**Finding the biaxial strain in the (001) plane that gives Li2MnCoP2 (P-4m2) the wanted in-plane stress**

Task: find the biaxial strain in the (001) plane at which the in-plane stress of Li2MnCoP2 (P-4m2) reaches 1.37 GPa, within 0.20 GPa. We answer this with MACE-MPA-0 calculations in MACE 0.3.16. You can run the calculation at -1, -0.5, +0.5 and +1 %, but at no other setting.

Run 1 is at -0.5 %. We get -0.80 GPa. The current value is too low. Because more stretching needs more tensile stress, the next setting is +1 %. This run gives 1.40 GPa. This is within the tolerance, so the search ends. Between the runs, interpolation gives exactly 1.37 GPa at about +0.980 %.